We look for the pressure at which TiRu (CsCl type) has a volume per atom of 13.78 Å³, within 0.02 Å³. The runs use PBEsol in Quantum ESPRESSO 7.5. Only the following settings are available for calculation: 0, 1.5, 3, 4.5 and 6 GPa.

The first run, at 0 GPa, gives 14.12 Å³.
The last result is too high, and pressure lowers the volume per atom. Accordingly, 1.5 GPa is tried next. It yields 14.03 Å³.
A straight line through the last two runs reaches the target at about 5.7 GPa. The nearest available setting is 6 GPa, which gives 13.78 Å³.
The tolerance is met, so no further run is needed.